### Screening of crystals of space group Amm2 that contain oxygen for a given band gap

Objective: a band gap of 4.078 eV ± 0.020 eV among 8 crystals of space group Amm2 that contain oxygen. Method: HSE06 in Quantum ESPRESSO 7.5, one candidate per run. Relaxation of the structures had been done separately with r2SCAN.

For guidance, the mean atomic mass of each candidate is known and tabulated here.

```
candidate   mean atomic mass (u)
RbNbO3                        45
Ba3HfTi2O9                    55
NaNbO3                        33
Sr2HfTiO6                     50
LiNbO3                        30
BaTiO3                        47
CsNbO3                        55
KNbO3                         36
```

The choice of candidates follows a trend seen earlier for crystals of space group Amm2 that contain oxygen. Where the mean atomic mass is higher, the band gap is mostly larger as well.

Starting with CsNbO3, the calculated band gap is 5.122 eV. This is too high, so a crystal with a lower mean atomic mass is next: KNbO3, with 36 u. It gives 3.386 eV. A straight line through the two latest points meets the target near a mean atomic mass of 44 u, so RbNbO3 (45 u) is chosen. Result: 3.704 eV. Too low. Moving to a higher mean atomic mass, Sr2HfTiO6 (50 u) is calculated and yields 4.067 eV. The search ends here with this crystal. Total: four runs.